### Determination of the biaxial strain in the (001) plane at which ZrHfO4 (Pmmn) attains a given band gap

The question to be answered is at which biaxial strain in the (001) plane the band gap of ZrHfO4 (Pmmn) reaches 6.691 eV, within 0.020 eV. It is answered by calculations with PBE0@PBE in GPAW. The geometries were taken from an earlier relaxation carried out with r2SCAN. Only a limited set of settings is available for the calculations, namely -1.5, -0.75, 0, +0.75 and +1.5 %.

At 0 %, the calculation yields 7.000 eV.

As the result lies too high and one run gives no direction, a second calculation is carried out at -0.75 %. It yields 7.060 eV.

The result moved away from the target. A run is therefore made on the other side, at +0.75 %, and 6.859 eV is obtained.

A straight line through the last two runs reaches the target at about +2.00 %. The nearest available setting is +1.5 %, which gives 6.701 eV.

The result agrees with the target within the tolerance, so the search is stopped after four runs.